**Share of Sc replaced by Ti as a control on the lattice parameter a of ScN (rock salt)**

This section traces a search for the share of Sc replaced by Ti at which the lattice parameter a of ScN (rock salt) equals 4.4909 Å, within 0.0020 Å, based on PBE calculations performed in the unnamed code. It should be kept in mind that the calculations were restricted to 0, 3.7, 6.25 and 12.5 %.

The first run, at 0 %, gives 4.5112 Å. With the extreme setting already giving too high a value, the search can only proceed in one direction. The next run therefore uses 3.7 %, and the value it gives is 4.4983 Å. From a linear estimate based on the last two runs, the target should lie near 5.8 %. A run at the nearest available setting, 6.25 %, gives 4.4899 Å. This meets the target of 4.4909 Å within the tolerance, which concludes the search after three runs.